For Cs2BaSnI6 (P4/m), the biaxial strain in the (001) plane is varied until the mean nearest-neighbour distance comes to 3.3199 Å within 0.0010 Å. Runs use VASP with PBEsol. Runs are possible only at -1, -0.5, 0, +0.5 and +1 %.

The first run, at 0 %, gives 3.3150 Å. The value is too low, and stretching a crystal usually moves its atoms apart. The next setting is therefore +1 %, with a result of 3.3252 Å. The linear estimate from the last two runs is about +0.48 %. The next run uses the nearest available setting, +0.5 %, and gives 3.3201 Å. This meets the target 3.3199 Å within the tolerance. The search ends here, after three runs.